Finding the biaxial strain in the (0001) plane at which MgZnGe2O6 (R3) reaches a set volume per atom

Aim: find the biaxial strain in the (0001) plane at which the volume per atom of MgZnGe2O6 (R3) reaches 9.697 Å³, within 0.030 Å³. Calculations with rigid-ion Morse in LAMMPS 22 Jul 2025 answer this. The choice of setting is limited to -2, -1, 0, +1 and +2 %.

First run at 0 %. Result: 9.826 Å³.

The value is too high. We know that stretching a crystal usually gives it more volume. So we move to -2 %. The result is 9.549 Å³.

Drawing a straight line through the last two results points to about -0.9 %. The next run is at -1 %, the nearest possible. It gives 9.686 Å³.

The target 9.697 Å³ is met within the tolerance. The search ends here.